## Finding the biaxial strain in the (010) plane at which Zr2Br5Cl3 (P1) reaches a target mean nearest-neighbour distance

To answer at which biaxial strain in the (010) plane the mean nearest-neighbour distance of Zr2Br5Cl3 (P1) reaches 2.4836 Å within 0.0005 Å, runs with PET-OMat-S+D3(BJ) in UPET 0.3.1 are carried out. Within this work, runs are possible at -2.4, -1.2, 0, +1.2 and +2.4 % and at no other settings.

Starting at 0 %, the calculation gives 2.4892 Å. It is known that stretching a crystal usually moves its atoms apart. With the present value too high, the next run therefore uses −1.2 %, which yields 2.4863 Å. According to a linear estimate from the last two runs, the target lies near −2.3 %. The closest available setting, −2.4 %, gives 2.4837 Å. Since this result is close enough to the target of 2.4836 Å, the search ends.